The band gap of crystals of two elements and a search for a set value

The task is to find which of 10 crystals of two elements has a band gap of 5.4 eV, to within 0.2 eV. We work through the candidates one by one. The calculations use PBEsol in GPAW. The crystal structures were relaxed with HSE06 before these calculations. The following table lists the mean atomic mass of the candidates, which is already known.

```
candidate     structure  mean atomic mass (u)
CdSe           wurtzite                 95.69
Li2O       antifluorite                  9.96
SiO2              I-42d                 20.03
TiO2           I4_1/amd                 26.62
ZnS              P6_3mc                 48.72
TiO2             rutile                 26.62
Ta2O5              Cmmm                 63.13
ZnO            wurtzite                 40.69
SiS2              I-42d                 30.74
ZnTe        zinc blende                 96.49
```

Earlier results for crystals of two elements show a trend. Those with a higher mean atomic mass mostly have a smaller band gap. I used this to choose the next candidate. First we calculate ZnTe. It gives 1.1 eV. The value is too low, so the next crystal needs a lower mean atomic mass. We try SiS2 (30.74 u) and get 3.3 eV. That value is too low. We move to a lower mean atomic mass and take Li2O, whose mean atomic mass is 9.96 u. The result is 5.4 eV. That matches the target of 5.4 eV within the tolerance. The search ends with this crystal.